This memo tracks a search on Ge4SN4O (Cm). The strain along [010] under uniaxial stress is varied until the band gap is 4.113 eV within 0.006 eV. All runs use HSE06@PBE in GPAW. The input structures had already been relaxed using LDA. The calculations cover -2, -1, 0, +1 and +2 %. No other settings are available.

First run, at -1 %: 4.127 eV. Too high, and one point cannot show the trend. Second run at -2 %: 4.151 eV.

The last two points, joined by a straight line, hit the target near -0.4 %. Next run: 0 %. Result: 4.125 eV. A linear estimate puts the target near +0.9 %. The run at +1 %, the nearest available, gives 4.111 eV. The result is close enough to 4.113 eV. The search ends here, after four runs.